### Crystals of space group C222_1 with a chosen minimum direct gap

Using SIESTA 5.4.2 with PBEsol, the minimum direct gap is calculated for one of 9 crystals of space group C222_1 after another, until one comes within 0.10 eV of 3.67 eV.

Here are the candidates together with their formation energy, as found in earlier calculations.

\begin{tabular}{lr}
\hline
candidate & formation energy (eV/atom) \\
\hline
Lu3TaO7 & -3.534 \\
La3TaO7 & -3.524 \\
Sc3TaO7 & -3.477 \\
LaN3O9 & -0.752 \\
LaSb3O9 & -1.353 \\
LaAs3O9 & -1.479 \\
Ga2InP3 & -0.315 \\
LaP3O9 & -2.446 \\
Y3TaO7 & -3.615 \\
\hline
\end{tabular}

In earlier results for crystals of space group C222_1, the ones with a higher formation energy mostly had a smaller minimum direct gap. This serves as a guide for the search. Starting with LaN3O9, the calculation gives 0.62 eV. The value falls short, so the search turns to Y3TaO7, whose formation energy is lower at -3.615 eV/atom. Its result is 3.72 eV. The result falls within the tolerance, so this crystal is the answer and no more candidates need checking.